Setting strain along [010] under uniaxial stress so that GaInO3 (Cm) has the wanted volume per atom

Which strain along [010] under uniaxial stress gives GaInO3 (Cm) a volume per atom of 11.980 Å³, within 0.010 Å³? Each run is a PET-MAD-S 1.6 calculation in UPET 0.3.1. Runs are limited to -2, -1, 0, +1 and +2 %.

First run at 0 %: 11.921 Å³. The last result is too low, and stretching a crystal usually gives it more volume. The next run therefore uses +1 % and gives 11.977 Å³. This is within the tolerance, so the search ends.